## Matching a target minimum direct gap within crystals of space group C2 that contain tin

Search among 13 crystals of space group C2 that contain tin for a minimum direct gap of 0.730 eV within 0.100 eV, calculating one candidate at a time with r2SCAN in the unnamed code. From earlier calculations, the candidates have the following volumes per atom.

```
candidate    volume per atom (Å³)
Zn2Cd3Sn3O8                 14.99
BaSr2Sn3O6                  17.70
Si5Sn7                      28.31
SnC3O8                       9.35
Cd2Sn2AsP3                  26.19
Sn2CO6                      11.97
ZnSi2SnO7                   11.29
MgSi2SnO7                   11.25
Mg2Cd3Sn3O8                 14.84
CdSi2SnO7                   11.92
Cd3Cu2Sn3O8                 14.66
Sn4Se7S                     32.09
Sn3CO8                      12.25
```

The choice is guided by earlier results for crystals of space group C2 that contain tin: where the volume per atom is larger, the minimum direct gap is mostly smaller.

First candidate: Sn2CO6, minimum direct gap 2.432 eV. To bring the result down, BaSr2Sn3O6 was tried, having a larger volume per atom of 17.70 Å³. It gives 0.394 eV. By a straight line through the last two points, the target lies near 16.76 Å³ in volume per atom. Zn2Cd3Sn3O8 (14.99 Å³) is nearest and gives 1.282 eV. For the wanted crystal, the search rule and the results so far give a volume per atom between 14.99 Å³ and 17.70 Å³. All untried candidates lie outside this range, so the search ends without a match. BaSr2Sn3O6 came closest, at 0.394 eV.